Here we ask which of 11 crystals that contain barium comes within 0.0700 eV/atom of a formation energy of -0.5863 eV/atom. Calculations with PBEsol in VASP are run for one candidate after another.

Earlier calculations give us a starting point: the volume per atom of each candidate, shown in the table below.

| candidate | volume per atom (Å³) |
|---|---|
| Ba2SrZr3O9 (Cmmm) | 14.5 |
| BaAg2AsP (I4mm) | 21.6 |
| Ba2SrHg3 (P-3m1) | 32.9 |
| Ba3GeS4 (Pm-3m) | 29.7 |
| Ba4Te3S (Pm-3m) | 39.6 |
| Ba2SnO4 (I4/mmm) | 16.4 |
| BaMnS3 (P6_3/mmc) | 20.8 |
| Ba2Fe2Se2OF2 (I4/mmm) | 18.3 |
| Ba2CdHgSe4 (Pmn2_1) | 29.7 |
| BaTiS3 (Amm2) | 21.8 |
| BaGe2PbO6 (Fm-3m) | 11.6 |

Earlier results show that, for crystals that contain barium, the formation energy is mostly higher where the volume per atom is larger. This is the rule we use to pick candidates.

The first candidate is Ba2Fe2Se2OF2, and its formation energy comes out at -2.0042 eV/atom. The result is below the target. We therefore move to a larger volume per atom and try Ba2SrHg3 (32.9 Å³), which gives -0.5815 eV/atom. This is the crystal that meets the target, found after two runs.